### Pressure needed for a chosen mean nearest-neighbour distance in GaSb (zinc blende)

This search finds the pressure for which the mean nearest-neighbour distance of GaSb (zinc blende) equals 2.6461 Å within 0.0020 Å. Calculations: PBEsol, Quantum ESPRESSO. The search is limited to 0, 0.5, 1 and 2 GPa. Runs at other settings are not possible.

First run: 1 GPa, giving 2.6287 Å.

The current value is too low, and pressure usually brings the atoms closer together. We therefore try 0 GPa and get 2.6449 Å.

The result meets the tolerance. We stop here.